Using PBE in the unnamed plane-wave code, candidates from 14 crystals of space group P3m1 are calculated one after another until one has a maximum zone-centre phonon frequency without LO shift of 294.3 cm⁻¹, within 20.0 cm⁻¹. For each candidate, the bulk modulus from earlier calculations is as follows.

| candidate | bulk modulus (GPa) |
|---|---|
| Al3CuPt | 124.24 |
| Cd6TeSe4S | 43.33 |
| Mg3ZnHg2Se6 | 45.11 |
| TaW2MoN4 | 354.38 |
| Si5SnC6 | 191.82 |
| Zn2CdHgS4 | 58.10 |
| Si5Sn | 73.87 |
| ZnBeTeSe | 56.06 |
| ZnCd3Te2Se2 | 39.80 |
| Zn3Cd3Se5S | 50.60 |
| ScInN2 | 129.89 |
| In2BSb2P | 53.07 |
| SiPb3Se | 19.69 |
| AlBPN | 164.04 |

Earlier results for crystals of space group P3m1 show that those with a higher bulk modulus mostly have a higher maximum zone-centre phonon frequency without LO shift. This guides the choice here. SiPb3Se is run first and yields 207.0 cm⁻¹. That is too low, so a crystal with a higher bulk modulus is next: ZnBeTeSe, at 56.06 GPa. It gives 490.3 cm⁻¹. Joining the last two results by a straight line points to a bulk modulus of about 30.90 GPa. Among the rest, ZnCd3Te2Se2, at 39.80 GPa, is closest. Its result is 201.5 cm⁻¹. Too low. Next comes In2BSb2P, with a higher bulk modulus of 53.07 GPa, giving 495.8 cm⁻¹. The result exceeds the target, so the search moves to a lower bulk modulus: Cd6TeSe4S (43.33 GPa) yields 259.4 cm⁻¹. Below the target. A higher bulk modulus is tried with Zn3Cd3Se5S (50.60 GPa), which gives 298.4 cm⁻¹. With this result the search is complete: this crystal meets 294.3 cm⁻¹.